Finding the share of Zn replaced by Be at which Mg3Zn3Cd2S8 (Cmm2) reaches a given mean nearest-neighbour distance

At what share of Zn replaced by Be does the mean nearest-neighbour distance of Mg3Zn3Cd2S8 (Cmm2) reach 2.41 Å, within 0.01 Å? To be settled by r2SCAN calculations in VASP. We are restricted to 0, 33.3, 66.7 and 100 %. Any other setting cannot be run.

At 33.3 % the result is 2.34 Å. Since the value is too low and one run cannot show the trend, a run at 66.7 % follows. It gives 2.30 Å. The value moved the wrong way. Switched to the opposite side, 0 %, which gives 2.40 Å. Inside the tolerance, so search finished. Total: three runs.